# Which of the crystals that contain oxygen has the wanted density

The task is to find, among 12 crystals that contain oxygen, one with a density of 5.60 g/cm³, within 0.20 g/cm³. Candidates are calculated one by one with r2SCAN in the unnamed code.

The mean atomic mass is known for every candidate. It is given below:

| candidate | mean atomic mass (u) |
|---|---|
| NbSbO4 (Pnna) | 46.44 |
| Ga3AsP2O12 (C2) | 29.89 |
| BaSr3O4 (Pm-3m) | 58.02 |
| Mg4Bi2O (I4/mmm) | 75.88 |
| K2ZrRuO6 (Fm-3m) | 36.65 |
| SrSn2PbO6 (Pmm2) | 62.82 |
| Ti5VO10 (Amm2) | 28.14 |
| Li2NbVO6 (P4/m) | 25.37 |
| Mg4ZnCdO6 (Pm) | 30.92 |
| BaSrPb2O6 (Cmmm) | 73.53 |
| ZrHfTi2O8 (Pm) | 41.12 |
| Sr2HfSiO6 (Fm-3m) | 47.78 |

We rely on a trend seen in crystals that contain oxygen. There, the density is mostly higher when the mean atomic mass is higher. The trend applies only to crystals that contain oxygen.

1. For the first candidate, Ti5VO10, the density is 4.05 g/cm³.
2. Below target. We move to a higher mean atomic mass and calculate NbSbO4, at 46.44 u. This gives 5.58 g/cm³.

This crystal is the one we were looking for. The search ends after two runs.